# Screening crystals of space group Cm by band gap

Which of these 15 crystals of space group Cm reaches a band gap of 0.419 eV? A miss of up to 0.100 eV is allowed. We compute the band gap of one candidate after another, using optB88-vdW in CP2K. The geometries come from an earlier relaxation with PBEsol. The mean atomic mass is already known for every candidate. It is listed below.

\begin{tabular}{lr}
\hline
candidate & mean atomic mass (u) \\
\hline
NaLi2Sc3N3Cl3 & 26.7 \\
Al7GaSb4As4 & 65.3 \\
Hf2Ti2ZnAu & 119.2 \\
Al2Ga3BN6 & 29.8 \\
As2PN5 & 31.4 \\
GeSnSb4Se8 & 93.6 \\
TaNb3AsP3 & 78.4 \\
B6As2PN3 & 24.0 \\
AsP2N5 & 25.9 \\
B2AsN & 27.6 \\
Ni4SiGe3 & 60.1 \\
InAlN2 & 42.5 \\
B2PN & 16.7 \\
Sc3Al2BN6 & 23.6 \\
Al5In3Sb4As2P2 & 73.6 \\
\hline
\end{tabular}

Among crystals of space group Cm, a higher mean atomic mass mostly goes with a smaller band gap. We use this to choose the next candidate.

First up is AsP2N5, with a result of 2.572 eV. The result is above the target. We move to TaNb3AsP3, with a higher mean atomic mass of 78.4 u. Its result is 0.000 eV. Drawing a straight line through the last two results suggests a mean atomic mass of about 69.8 u. Next is Al5In3Sb4As2P2, which comes nearest with 73.6 u. It returns 0.501 eV. This is the crystal we were looking for.